Our aim was to find a candidate among 11 films with (10-10) faces with an ionisation energy within 0.1 eV of 7.2 eV. The calculations were done one crystal at a time in VASP 6.6.1 with HSE06. We did not relax the structures in this step. They had already been relaxed with PBE.

The table below lists the band gap of each candidate, taken from earlier calculations.

```
candidate,crystal structure,film,band gap (eV)
CuI(10-10),wurtzite,14.9 Å,2.783
BN(10-10),wurtzite,8.9 Å,5.140
ZnO(10-10),wurtzite,11.4 Å,2.445
Sc4Al3Ga2N9(10-10),–,"8 Å, Ga at the surface",0.909
AlP(10-10),wurtzite,13.5 Å,2.494
Sc2AlN3(10-10),–,"8 Å, Sc at the surface",1.607
CdS(10-10),P6_3mc,3.6 Å,2.883
InAs(10-10),wurtzite,11.3 Å,1.107
InSb(10-10),wurtzite,8.1 Å,1.253
MgO(10-10),P6_3/mmc,12.2 Å,4.491
LaCl3(10-10),P6_3/m,13.2 Å,5.739
```

For films with (10-10) faces, a larger band gap usually goes along with a higher ionisation energy, based on earlier results. This helped us choose the next candidate. First we calculated LaCl3(10-10): 8.6 eV. The value is above the target, so we picked CdS(10-10), which has a smaller band gap (2.883 eV). Its result is 6.4 eV. From a straight line through the last two results, the target lies at a band gap of about 3.922 eV. The nearest candidate left is MgO(10-10), with 4.491 eV, giving 6.4 eV. This is lower than we want, so we went to BN(10-10), whose band gap of 5.140 eV is larger. We get 7.2 eV. That is close enough, so this is the one.